# A crystal with the wanted effective electron mass among crystals that contain phosphorus

The question is which of 8 crystals that contain phosphorus has an effective electron mass of 0.180 mₑ, within 0.010 mₑ. I calculate the effective electron mass with optB86b-vdW in VASP 6.6.1, one candidate at a time. These values use structures that I first relax with PBEsol.

Earlier calculations give the band gap for each candidate, listed below.

```
candidate,structure,band gap (eV)
Ca3BPO3,P6_3/mmc,2.531
Na3MnPCO7,P2_1/m,2.110
Na6Mn2AsPC2O14,Pm,1.539
Cs4PCl,P-6m2,0.331
Li9P2N,R-3m,1.005
AlGa2In3P6,P31m,0.997
Al2BP3,I-4m2,0.854
K4PCl,P-6m2,0.324
```

Among crystals that contain phosphorus, a larger band gap mostly goes with a larger effective electron mass, according to earlier results. That guides which candidate I try.

I start with Cs4PCl, which gives 0.267 mₑ. That is too high, so I take a crystal with a smaller band gap next: K4PCl, whose band gap is 0.324 eV. It gives 0.185 mₑ. That is within the tolerance, so this is the crystal the search was for.